Finding the biaxial strain in the (001) plane that gives FeCo2SnC (P4/mmm) a target maximum atomic spin moment

At what biaxial strain in the (001) plane does FeCo2SnC (P4/mmm) reach a maximum atomic spin moment of 1.337 μB, to within 0.010 μB? To find out, we run PBE calculations in VASP 6.6.1 at several settings. You can choose from -0.75, 0, +0.75 and +1.5 %. Other settings cannot be run.

We start at 0 % and get 1.274 μB. That is too low, and one run does not tell us which way to go, so we try -0.75 % next. It gives 1.334 μB. So -0.75 % is the setting we were looking for, with a value of 1.334 μB, found in two runs.